Our goal is a longitudinal speed of sound of 5.505 km/s, within 0.100 km/s, and the candidates are 9 crystals of space group P4/mmm. Each is calculated separately with LDA using SIESTA 5.4.2. Each candidate's volume per atom is available from earlier calculations, and the table that follows sets these values side by side.

```
candidate  volume per atom (Å³)
CaSnTe2                  30.890
TaNbC2                   10.825
NbIr                     15.282
YScN2                    12.588
Al2NiRu                  12.209
TaNbSi2                  16.273
ZnPd                     13.170
FeNi                     10.320
TaNbGe2                  17.351
```

In earlier results for crystals of space group P4/mmm, a larger volume per atom has mostly been accompanied by a lower longitudinal speed of sound. We use this trend to decide which of the candidates to examine.

Taking Al2NiRu first, we obtain 7.082 km/s.

Since the value lies above the target, we turn to a crystal with a larger volume per atom, namely TaNbGe2 with 17.351 Å³, and obtain 5.022 km/s.

Drawing a straight line through the two latest results, we expect the target near a volume per atom of 16.145 Å³. The closest remaining candidate is TaNbSi2 (16.273 Å³), which yields 5.601 km/s.

This crystal is therefore the one the search was looking for.